Which of these 12 crystals that contain hydrogen has a volume per atom of 16.91 Å³, within 0.60 Å³? We'll check them one by one, using PBE in the unnamed plane-wave code.

For each candidate we already know the mean atomic mass. Here it is:

| candidate | mean atomic mass (u) |
|---|---|
| Hf3H (P4/mmm) | 134.12 |
| MgIr2H2 (P6/mmm) | 82.15 |
| HgH (WC type) | 100.80 |
| Be2H3 (P1) | 4.21 |
| SnH2 (Fm-3m) | 40.24 |
| Zn8H (I-4m2) | 58.23 |
| ScH (rock salt) | 22.98 |
| Be2H3 (Fd-3m) | 4.21 |
| Na3H2 (P-4m2) | 14.20 |
| Al3H2 (I4/mmm) | 16.59 |
| Pb2H (P4_2/nmc) | 138.47 |
| Tl2Sn2H5 (P6/mmm) | 72.36 |

Here is a useful trend. Among crystals that contain hydrogen, when the mean atomic mass is higher, the volume per atom is mostly larger too. Earlier results show this. We follow it.

Start with MgIr2H2. It comes out at 10.96 Å³.

Below target. Next is Pb2H, whose mean atomic mass is higher, at 138.47 u. We get 23.70 Å³.

Draw a straight line through the last two results. Target at a mean atomic mass of about 108.45 u. So we take HgH, whose mean atomic mass is 100.80 u. That gives 14.67 Å³.

That's below the target. We go for a higher mean atomic mass: Hf3H, with 134.12 u. Result: 17.48 Å³.

Good. This is the crystal we wanted.